A crystal with an ionisation energy of 5.132 eV, within 0.100 eV, was searched for among 12 films with (100) faces. To this end, the ionisation energy was computed with the unnamed plane-wave code, using r2SCAN, for one candidate at a time. Values of the mean nearest-neighbour distance are available from earlier calculations for all candidates and are collected in the following table.

| candidate | crystal structure | film | mean nearest-neighbour distance (Å) |
|---|---|---|---|
| ZnCd4Te4Se(100) | I-4m2 | 4.5 Å | 2.66 |
| Na3VO4(100) | I-42m | 12.5 Å | 1.91 |
| Sc2O3(100) | C2/m | 16.9 Å | 2.04 |
| Mg2InCuS4(100) | I-42m | 14.0 Å | 2.38 |
| Mg2CdSeS2(100) | Cmc2_1 | 12.3 Å | 2.44 |
| CO2(100) | P4_12_12 | 9.9 Å | 1.31 |
| Sc3Al2N5(100) | C2/m | 3.5 Å | 1.98 |
| ScPO4(100) | I-4 | 5.7 Å | 1.61 |
| In2AgAsSe2(100) | I-4m2 | 8.5 Å | 2.59 |
| CuSbS2(100) | Pnma | 15.0 Å | 2.34 |
| Ba2CdAs2(100) | Cmc2_1 | 4.6 Å | 2.83 |
| MgSb2O6(100) | P4_2/mnm | 4.7 Å | 1.93 |

The choice of the next candidate was based on earlier results for films with (100) faces, according to which a larger mean nearest-neighbour distance is mostly accompanied by a lower ionisation energy. Initially, Sc2O3(100) was calculated, and its ionisation energy was found to be 6.838 eV. As the value was too high, Mg2InCuS4(100) was taken next because of its larger mean nearest-neighbour distance of 2.38 Å. A value of 5.150 eV was obtained. With 5.150 eV, Mg2InCuS4(100) satisfies the target of 5.132 eV, and the search was concluded after two runs.